Finding the thickness of a film with (110) faces that gives Mo (bcc) a chosen mean nearest-neighbour distance

Here we search for one setting. What thickness of a film with (110) faces brings the mean nearest-neighbour distance of Mo (bcc) to 2.56 Å? We accept any result within 0.01 Å. The runs use GPAW 26.7.0 with PBE. The available settings are 4.5, 8.9, 13.4 and 17.9 Å. No values in between can be computed here.

Our starting point is 13.4 Å. There the value is 2.68 Å. That is too high. One run does not tell us which way to go. So we make a second run, at 4.5 Å. It gives 2.56 Å. This is within the tolerance, and the search ends. In total we made two runs.